Search over biaxial strain in the (010) plane for a set mean nearest-neighbour distance of Ga2AsP (Cm)

Target: a mean nearest-neighbour distance of 2.4170 Å for Ga2AsP (Cm), within 0.0020 Å. To get there, the biaxial strain in the (010) plane is changed and each run is calculated in the unnamed plane-wave code with r2SCAN. Runs can be done only at 0, +1, +2 and +3 %.

The first setting tried is 0 %, which gives 2.3838 Å. Stretching a crystal usually moves its atoms apart. With the value too low, that points to +2 % as the next setting. Result: 2.4078 Å.

Straight-line estimate: +2.8 %. The run at +3 %, nearest to it, yields 2.4174 Å. Close enough to 2.4170 Å. Stopped after three runs.